Which biaxial strain in the (0001) plane brings Ta4VN5 (P-6m2) to the wanted mean nearest-neighbour distance

You wanted to know at which biaxial strain in the (0001) plane Ta4VN5 (P-6m2) has a mean nearest-neighbour distance of 2.163 Å, to within 0.002 Å. I ran PBEsol in VASP 6.6.1 at several settings to find out. Runs are possible at -1.6, -0.8, 0, +0.8 and +1.6 % and at no setting in between.

Starting at −0.8 %, the calculation gave 2.170 Å.

With the current value too high, and given that stretching a crystal usually moves its atoms apart, the sensible next step was −1.6 %. It produced 2.163 Å.

This lands close enough to the target of 2.163 Å, and the search ended after two runs.